The task is to pick, from 12 crystals of space group P3m1, a crystal with an elastic constant C12 of 123.63 GPa within 5.00 GPa. We calculate the elastic constant C12 with PET-OMat-S in UPET 0.3.1, one candidate at a time.

For each candidate the volume per atom is already known from earlier calculations. These values are collected below.

```
candidate,volume per atom (Å³)
Al2B2SbN3,11.4
Hf3NbFe8,13.7
ZrTiTaN3,10.8
CoNiRuSi6,13.8
Mg8Te2Se3S3,27.1
Al2BAs2P,19.5
Al3NiCuRu,13.0
EuSiN2,14.2
Ti2TaNbCo8,12.4
FePdPt,14.5
HfTaAlN3,10.4
ZrHfTi2Mo8,17.6
```

Earlier results help here. Among crystals of space group P3m1, those whose volume per atom is larger mostly have an elastic constant C12 that is lower, and this guides the choice.

For EuSiN2, the first candidate, the result is 56.37 GPa. This is too low, so we turn to a crystal with a smaller volume per atom: Hf3NbFe8, with 13.7 Å³. It gives 56.86 GPa. Since the result is too low, we move to Al3NiCuRu, whose volume per atom of 13.0 Å³ is smaller. Its result is 113.03 GPa. The value lies below the target, so the next candidate should have a smaller volume per atom. We choose Ti2TaNbCo8 (12.4 Å³) and obtain 125.88 GPa. This is the crystal that was sought, so the search ends here.